At what thickness of a film with (11-20) faces would the mean nearest-neighbour distance of Be2Cd2TeS3 (P3m1) reach 2.2872 Å, within 0.0008 Å? Calculations with MACE-MPA-0 in MACE 0.3.16 were used to find out. Only a fixed set of settings was available for the simulations: 3.9, 5.9, 7.8 and 9.8 Å.

The search began at 9.8 Å, which gave 2.3009 Å.
Since the first run, at one end of the settings, had landed too high, the remaining candidates all lay on one side of it. The calculation at 7.8 Å followed and returned 2.2899 Å.
That step went the right way but not far enough, so the next run was at 5.9 Å, further on. It gave 2.2878 Å.
That was close enough to 2.2872 Å, and the search ended after three runs.